## Finding the share of Zn replaced by Mg that gives Zn3CdTe2Se2 (Cmm2) a chosen volume per atom

At what share of Zn replaced by Mg does the volume per atom of Zn3CdTe2Se2 (Cmm2) reach 30.0 Å³, within 0.2 Å³? We answer this with calculations using PBE in VASP. Only the following settings are available for runs: 0, 33.3, 66.7 and 100 %.

A first calculation at 0 % yields 28.0 Å³.

An initial calculation at the limit of the range gave a value below the target. Only settings in one direction are therefore left, and 66.7 % follows with 30.0 Å³. That is within the tolerance, and the search is complete.